We look for the biaxial strain in the (001) plane that brings the volume per atom of NbMoC2 (Pmm2) to 10.926 Å³, allowing a deviation of 0.010 Å³. Each run uses SCAN in VASP 6.6.1. Keep in mind that the crystal can be computed at -0.5, 0, +0.5 and +1 % only.

The first run, at 0 %, gives 10.995 Å³.

The value so far is too high. Since stretching a crystal usually gives it more volume, the next setting to try is -0.5 %, which gives 10.924 Å³.

So -0.5 % is the setting we were looking for: it gives 10.924 Å³, which meets the target, and it took two runs to get there.